## Ionisation energy among films that contain gallium

The search looks among 12 films that contain gallium for one with an ionisation energy of 4.798 eV ± 0.060 eV. Candidates are calculated one by one with PBE in GPAW. The structures had been relaxed with PBEsol before these calculations. The candidates and their band gaps, as obtained in earlier calculations, are as follows.

| candidate | crystal structure | film | band gap (eV) |
|---|---|---|---|
| GaAlN2(11-20) | P3m1 | 7.9 Å | 2.2 |
| GaAs(11-20) | wurtzite | 12.0 Å | 1.2 |
| Sc2GaN3(001) | I4/mmm | 6.6 Å | 1.0 |
| Ga3As2P(10-10) | P6_3mc | 3.4 Å | 1.8 |
| ZnGa2S4(101) | I-42m | 18.6 Å | 2.0 |
| GaTlAsP(11-20) | P3m1 | 4.1 Å | 1.7 |
| ZnGaPS(11-20) | R3m | 3.8 Å | 2.5 |
| Al4GaSb5(100) | Imm2 | 4.4 Å | 1.4 |
| GaSb(110) | zinc blende | 10.8 Å | 0.5 |
| AlGa2P2N(100) | Imm2 | 5.4 Å | 0.2 |
| Ga2InSb2As(11-20) | P3m1 | 4.3 Å | 1.3 |
| GaInSbAs(11-20) | R3m | 6.5 Å | 0.2 |

Among films that contain gallium, a larger band gap has mostly gone with a higher ionisation energy in earlier results, and the search uses this as a guide.

For GaAlN2(11-20), the first candidate, the ionisation energy comes out at 5.699 eV. To bring the value down, Ga2InSb2As(11-20) is chosen for its smaller band gap of 1.3 eV. It yields 4.770 eV. The search therefore ends: this is the crystal sought.